## Finding a target transverse speed of sound among crystals of space group P-6m2

Among 11 crystals of space group P-6m2, we seek one whose transverse speed of sound is 2.5 km/s, to within 0.1 km/s. Runs in SevenNet with SevenNet-0 give the transverse speed of sound candidate by candidate.

The table lists the volume per atom of every candidate, taken from earlier calculations.

| candidate | volume per atom (Å³) |
|---|---|
| ZrWC2 | 11.89 |
| CoNiPd2 | 13.54 |
| VCr2N3 | 8.47 |
| Ta2SeC | 14.89 |
| AlAu2PbO4 | 14.21 |
| ZrTaSe2 | 22.69 |
| Co3Pd | 12.32 |
| NaLiHg | 24.59 |
| TaPt6Mo | 15.83 |
| Sc2AlInO6 | 12.05 |
| ZrHf3N4 | 11.84 |

Earlier results for crystals of space group P-6m2 show a trend: as the volume per atom grows, the transverse speed of sound mostly falls. This trend steers the choice of the next candidate. The search begins with CoNiPd2, whose transverse speed of sound is 2.2 km/s. The value is too low. Next comes Sc2AlInO6, with a smaller volume per atom of 12.05 Å³, and it gives 3.8 km/s. The last two results, joined by a straight line, call for a volume per atom near 13.26 Å³. Among the candidates left, Co3Pd at 12.32 Å³ comes nearest and gives 2.5 km/s. This crystal is the one the search looks for, and the search ends after three runs.